This search goes through 14 films with (0001) faces that contain aluminium to find a work function of 4.17 eV, within 0.04 eV. One candidate is calculated at a time, using PBE in VASP. The mean nearest-neighbour distance of each candidate is known from earlier calculations:

\begin{tabular}{lrrr}
\hline
candidate & crystal structure & film & mean nearest-neighbour distance (Å) \\
\hline
Al3In(0001) & – & 8 Å, In at the surface & 2.9047 \\
Al3Ge2(0001) & – & 12 Å, Ge at the surface & 2.8403 \\
VAlBi(0001) & P3\_112 & 4.8 Å & 2.5619 \\
Al2Tl3(0001) & – & 14 Å, Al at the surface & 3.1659 \\
Al3Cu2(0001) & – & 12 Å, Cu at the surface & 2.6058 \\
Al3Fe2(0001) & – & 12 Å, Fe at the surface & 2.6024 \\
AlAg(0001) & R-3m & 9.0 Å & 2.7859 \\
Al3Ni2(0001) & P-3m1 & 4.9 Å & 2.4447 \\
GaAlP2(0001) & – & 13 Å, Al at the surface & 2.3463 \\
Al3Pd2(0001) & P-3m1 & 10.4 Å & 2.5517 \\
Al3In2(0001) & – & 12 Å, In at the surface & 2.8403 \\
Y2Al9In(0001) & – & 8 Å, Y at the surface & 2.8788 \\
Al(0001) & hcp & 4.7 Å & 2.8566 \\
AlCo2Si2(0001) & P-3m1 & 9.3 Å & 2.3180 \\
\hline
\end{tabular}

The search relies on a trend seen in earlier results for films with (0001) faces that contain aluminium. Those with a larger mean nearest-neighbour distance mostly have a smaller work function.

The search starts with Al3Ni2(0001), which gives 4.43 eV. The value lies above the target, so the next candidate needs a larger mean nearest-neighbour distance. Al3Fe2(0001), with 2.6024 Å, gives 4.78 eV. Contrary to the rule of thumb, Al3Fe2(0001) takes the value away from the target. So the mean nearest-neighbour distance does not settle everything. The search proceeds. Since the value is too high, Al3In(0001) is chosen next for its larger mean nearest-neighbour distance, 2.9047 Å. It gives 3.87 eV. A straight line through the last two results reaches the target at a mean nearest-neighbour distance near 2.8050 Å. Next is AlAg(0001), closest at 2.7859 Å, which gives 4.60 eV. By a linear estimate from the last two results, the target lies near a mean nearest-neighbour distance of 2.8559 Å. The closest candidate left is Al(0001) (2.8566 Å). It gives 4.17 eV. That matches the target of 4.17 eV, so this is the crystal sought. The search stops here.